Task: find the shear strain between [11-20] and [1-100] at which the minimum direct gap of Al2GaB3N6 (P3m1) reaches 4.53 eV, within 0.01 eV. Calculations with mBJ in VASP 6.6.1 answer this. Structural relaxation was done separately, with r2SCAN, before these runs. Runs are possible only at 0, +1.5, +3 and +4.5 %.

The search begins at +4.5 %, with a result of 4.42 eV. The opening run at the end of the available range fell short of the target. With one side excluded, +1.5 % is tried next. It gives 4.54 eV.

This is close enough to 4.53 eV. The search is complete. The interpolated setting for exactly 4.53 eV is about +1.75 %.